### Reaching a target minimum optical phonon frequency in GeSnO4 (Cmmm) by adjusting the shear strain between [001] and [010]

Using rigid-ion Morse in LAMMPS 22 Jul 2025, we look for the shear strain between [001] and [010] that brings the minimum optical phonon frequency of GeSnO4 (Cmmm) to 159 cm⁻¹, with a tolerance of 1 cm⁻¹. The available settings are limited to 0, +1.8, +3.6 and +5.4 %.

The first calculation is done at +5.4 %. It comes out at 149 cm⁻¹. The value from the first run, made at one end of the range of settings, is too low. The remaining candidates all lie on one side of it. Taking +1.8 % next, we get 164 cm⁻¹.

A straight line through the last two runs reaches the target at about +3.0 %. The nearest setting available is +3.6 %, which gives 158 cm⁻¹. That is within the tolerance, so the search ends here.